Searching crystals that contain tantalum for a target volume per atom

We search among 11 crystals that contain tantalum for one with a volume per atom of 15.14 Å³ within 0.20 Å³, computing one candidate at a time with PBEsol in SIESTA. The candidates and their known mean atomic mass are:

```
candidate           mean atomic mass (u)
SrTaTe3 (P6_3/mmc)                 130.3
Sr2LaTaN4 (C2/m)                    68.9
TiTaN2 (Imm2)                       64.2
Ta4Nb4P7C (Imm2)                    82.8
TaGa (Cmmm)                        125.3
Ta2Si (I4/mcm)                     130.0
TaMoSiC (R3m)                       79.2
TaMo3 (Cmmm)                       117.2
TaAgRu2 (Heusler)                  122.7
Ta4Nb4PC7 (Imm2)                    75.7
Ta4Nb2CN5 (Pm)                      82.6
```

The choice follows a trend seen in earlier results for crystals that contain tantalum. Those with a higher mean atomic mass mostly also have a larger volume per atom. The first candidate is Ta2Si, and its volume per atom comes out as 15.83 Å³. Too high. Next comes TaGa, with a lower mean atomic mass of 125.3 u. We obtain 16.21 Å³. Against the rule of thumb, TaGa takes us further from the target, so the mean atomic mass alone does not decide. The search goes on. To lower the result, we pick TaMo3, whose mean atomic mass is lower at 117.2 u. The calculation gives 15.90 Å³. The result lies above the target. We move to a lower mean atomic mass and choose Ta4Nb4P7C (82.8 u), which yields 15.07 Å³. The value meets the target of 15.14 Å³ within the tolerance, so this crystal is the one we want.